We seek a crystal with a shear modulus of 23 GPa, within 4 GPa, among 11 crystals of space group I4/mmm that contain oxygen. Each candidate is calculated in turn with PBEsol, using VASP. Earlier calculations give the volume per atom of each candidate. The values are listed below.

| candidate | volume per atom (Å³) |
|---|---|
| Ba2SnO4 | 16.431 |
| Mg6HgO7 | 10.399 |
| Ba2TiO4 | 15.161 |
| Ba2NbO4 | 15.694 |
| Ta2O5 | 18.883 |
| Cs2HgO2 | 27.767 |
| Zr2HfO6 | 10.741 |
| Sr2WO4 | 13.951 |
| Mg6CdO7 | 10.055 |
| Ba3In2Cl2O5 | 18.726 |
| Mg6ZnO7 | 9.395 |

For crystals of space group I4/mmm that contain oxygen, the shear modulus has mostly decreased as the volume per atom increased in earlier results. The choice of the next candidate follows this pattern.

The first candidate is Ba2TiO4. Its shear modulus comes out as 59 GPa. The result is above the target. Moving to a larger volume per atom leads to Cs2HgO2, whose volume per atom is 27.767 Å³. The calculation gives 10 GPa. Too low a value calls for a smaller volume per atom. The candidate Ta2O5, with 18.883 Å³, is calculated next and gives 55 GPa. The search ends without a match. The results so far and the rule that guided the search put the volume per atom of the wanted crystal between 18.883 Å³ and 27.767 Å³. None of the untried candidates falls in that range. The closest result was that of Cs2HgO2, at 10 GPa.